### Selecting among crystals that contain boron by maximum zone-centre phonon frequency without LO shift

This section follows a search through 9 crystals that contain boron for a maximum zone-centre phonon frequency without LO shift of 1498.10 cm⁻¹, with a tolerance of 30.00 cm⁻¹, where each candidate was calculated in turn with PBE+D3(BJ) in GPAW 26.7.0.

Earlier calculations give the mean nearest-neighbour distance of every candidate, and these values are collected in the following table.

```
candidate    structure  mean nearest-neighbour distance (Å)
AlBAsN           P-6m2                                 1.88
B4AsN3           P-6m2                                 1.62
AlBPN            P-6m2                                 1.83
B4PN3            P-6m2                                 1.57
B2PN              Cmm2                                 1.56
AlBP2            P-6m2                                 2.10
BP         zinc blende                                 1.95
AlBN2            P-6m2                                 1.66
GaBP2             P3m1                                 2.08
```

Since earlier results for crystals that contain boron mostly pair a larger mean nearest-neighbour distance with a lower maximum zone-centre phonon frequency without LO shift, candidates were chosen with this in mind.

The first calculation, for B4PN3, gives a maximum zone-centre phonon frequency without LO shift of 1669.32 cm⁻¹. To bring the value down, the search moves to a larger mean nearest-neighbour distance and takes B4AsN3 (1.62 Å), which gives 1567.43 cm⁻¹. The two most recent results, joined by a straight line, point to a mean nearest-neighbour distance near 1.65 Å, and AlBN2, with 1.66 Å the closest of those left, gives 1238.52 cm⁻¹. Taken together, the results so far and the rule guiding the search place the sought crystal at a mean nearest-neighbour distance between 1.62 Å and 1.66 Å. None of the untried candidates falls in that interval, so the search ends here without a match. The nearest result was that of B4AsN3, at 1567.43 cm⁻¹.